We're looking among 9 films that contain phosphorus for one with an electron affinity of 3.526 eV, to within 0.030 eV. We work through them one by one, using PBEsol in SIESTA. For the structures, we started from ones relaxed with PBE.

Let's start from what we have: the band gap of every candidate, known from earlier calculations.

```json
[
  {"candidate": "LiP5(100)", "crystal structure": "Pna2_1", "film": "10.5 Å", "band gap (eV)": 0.58},
  {"candidate": "Al2In3As4P(11-20)", "crystal structure": "R3m", "film": "4.2 Å", "band gap (eV)": 1.84},
  {"candidate": "Al3InSb2P2(010)", "crystal structure": "Cm", "film": "8.4 Å", "band gap (eV)": 1.08},
  {"candidate": "In5AsP4(100)", "crystal structure": "Imm2", "film": "4.2 Å", "band gap (eV)": 1.83},
  {"candidate": "AlIn4SbP4(010)", "crystal structure": "Cm", "film": "4.2 Å", "band gap (eV)": 1.77},
  {"candidate": "InBPN(11-20)", "crystal structure": "R3m", "film": "6.8 Å", "band gap (eV)": 0.57},
  {"candidate": "Al5P3N2(11-20)", "crystal structure": "R3m", "film": "3.6 Å", "band gap (eV)": 1.96},
  {"candidate": "Al5As2P3(100)", "crystal structure": "–", "film": "8 Å, As at the surface", "band gap (eV)": 1.28},
  {"candidate": "Ga3SbAsP(11-20)", "crystal structure": "P3m1", "film": "4.1 Å", "band gap (eV)": 1.49}
]
```

Here's a helpful pattern: among films that contain phosphorus, the band gap and the electron affinity tend to move in opposite directions. A larger band gap mostly means a smaller electron affinity. Our first calculation is for Ga3SbAsP(11-20), and it gives 3.646 eV. Too high. Next is AlIn4SbP4(010), whose band gap is larger at 1.77 eV, and it gives 3.579 eV. The value being too high, the search turns to Al2In3As4P(11-20), which has a larger band gap (1.84 eV). Its calculated value is 3.506 eV. This one meets the target of 3.526 eV within the tolerance, which makes it the crystal we were after.